## A search among crystals of 5 elements for a chosen transverse speed of sound

Here the question is which of 11 crystals of 5 elements reaches a transverse speed of sound of 2.98 km/s, give or take 0.06 km/s. The transverse speed of sound is computed for one candidate at a time, with MACE-MPA-0 in MACE 0.3.16.

Earlier calculations provide the mean nearest-neighbour distance of all candidates, listed here.

```
candidate      structure  mean nearest-neighbour distance (Å)
LiZnP2HO7            P-1                                 1.53
AlGaCd3SnO8           Cm                                 2.02
NiPdIr2SiGe3          Pm                                 2.45
BaSrTiNbO6          Pmmm                                 2.19
MgZnCdHgSe4           Pm                                 2.57
BaScAlB2O7            R3                                 1.59
ZrHfTa2Nb2N6          Cm                                 2.20
MnFe4Co6Ni4Pd       Fmmm                                 2.51
Sc3Zr2HfFeTe2         Pm                                 2.80
AlGa2In2SbAs4         Cm                                 2.54
ZrHfTiNbO8            Pm                                 2.01
```

Among crystals of 5 elements, a larger mean nearest-neighbour distance has mostly gone with a lower transverse speed of sound in earlier results. This guides which candidate to try next. BaScAlB2O7 is the first candidate. Its result is 2.47 km/s. This is too low, so we move to a crystal with a smaller mean nearest-neighbour distance: LiZnP2HO7, with 1.53 Å. It gives 2.94 km/s. This crystal meets the target within the tolerance, and no further candidates need to be checked.